The task is to find the biaxial strain in the (0001) plane at which ReMoSe2S2 (P-6m2) has a volume per atom of 18.33 Å³, to within 0.04 Å³. Calculations with PBE+D3(BJ), run in VASP, are used for this. For this question, the available settings are -1.6, -0.8, 0, +0.8 and +1.6 % only.

The first run, at 0 %, gives 18.00 Å³. So far the value is too low. It is known that stretching a crystal usually gives it more volume. The search therefore moves to +0.8 %, with the result 18.16 Å³.

From a linear estimate based on the last two runs, the target should be reached at roughly +1.65 %. The nearest available setting is +1.6 %, so the next run is made there. It gives 18.32 Å³. The result lies within the tolerance of the target value, and the search stops after three runs.